Which of 13 crystals that contain iridium has a Fermi velocity of 2.8 ×10⁵ m/s, within 0.1 ×10⁵ m/s? We calculate the Fermi velocity for one candidate at a time with WC in GPAW. Structure relaxation was done with PBEsol prior to the calculations listed here. Each candidate's mean atomic mass is already known. It is listed below.

```json
[
  {"candidate": "AlFeNiIr (Pmmm)", "mean atomic mass (u)": 83.44},
  {"candidate": "IrSi (wurtzite)", "mean atomic mass (u)": 110.15},
  {"candidate": "IrSi (CsCl type)", "mean atomic mass (u)": 110.15},
  {"candidate": "CuIr (WC type)", "mean atomic mass (u)": 127.88},
  {"candidate": "TaRhIr2 (P4/mmm)", "mean atomic mass (u)": 167.07},
  {"candidate": "Cu3Ir (Pmm2)", "mean atomic mass (u)": 95.71},
  {"candidate": "Co3Ir (P-6m2)", "mean atomic mass (u)": 92.25},
  {"candidate": "Co3Ir (Pmm2)", "mean atomic mass (u)": 92.25},
  {"candidate": "AlCoNiIr (Pmmm)", "mean atomic mass (u)": 84.21},
  {"candidate": "MnAlNiIr (Pmmm)", "mean atomic mass (u)": 83.21},
  {"candidate": "AlNiCuIr (Pmmm)", "mean atomic mass (u)": 85.36},
  {"candidate": "MnIrSb (half-Heusler)", "mean atomic mass (u)": 122.97},
  {"candidate": "IrSi (zinc blende)", "mean atomic mass (u)": 110.15}
]
```

The choice follows a trend seen in earlier results for crystals that contain iridium. When the mean atomic mass is higher, the Fermi velocity is mostly higher too.

First we calculate AlNiCuIr. The Fermi velocity is 3.8 ×10⁵ m/s. This is too high. So a crystal with a lower mean atomic mass is next: AlFeNiIr, with 83.44 u. It gives 2.8 ×10⁵ m/s. This crystal meets the target of 2.8 ×10⁵ m/s. The search ends here.